Search among crystals that contain lead for a given maximum zone-centre phonon frequency without LO shift

Among 13 crystals that contain lead, the search is for one with a maximum zone-centre phonon frequency without LO shift of 222.76 cm⁻¹ within 20.00 cm⁻¹, using PET-OMat-S calculations in UPET, one candidate at a time. The table below lists the mean nearest-neighbour distance for each candidate, taken from earlier calculations.

| candidate | mean nearest-neighbour distance (Å) |
|---|---|
| HfFe2PbO6 (R3) | 2.05 |
| Cd6PbS7 (R3m) | 2.59 |
| HgPbS2 (P3m1) | 2.67 |
| Cs2GePbI6 (P4/mmm) | 3.30 |
| Si7Pb (R3m) | 2.40 |
| Pb2BiPS6 (C2/m) | 2.47 |
| Si5Pb (C2/m) | 2.41 |
| Zn5PbS6 (P3m1) | 2.40 |
| Si2PbC3 (I-4m2) | 1.97 |
| CdCu2PbTeS3 (Cm) | 2.42 |
| Ge2Sn3Pb (Imm2) | 2.75 |
| GaPb3 (Fm-3m) | 3.37 |
| VNi2Pb (Heusler) | 2.66 |

For crystals that contain lead, earlier results point to a link: a larger mean nearest-neighbour distance usually comes with a lower maximum zone-centre phonon frequency without LO shift. The search uses this as a guide. The search opens with Si5Pb, which gives 482.82 cm⁻¹. Since the result is above the target, the next candidate has a larger mean nearest-neighbour distance. The choice is Ge2Sn3Pb (2.75 Å), which gives 209.13 cm⁻¹. After two runs, Ge2Sn3Pb reaches 209.13 cm⁻¹ and so meets the target of 222.76 cm⁻¹.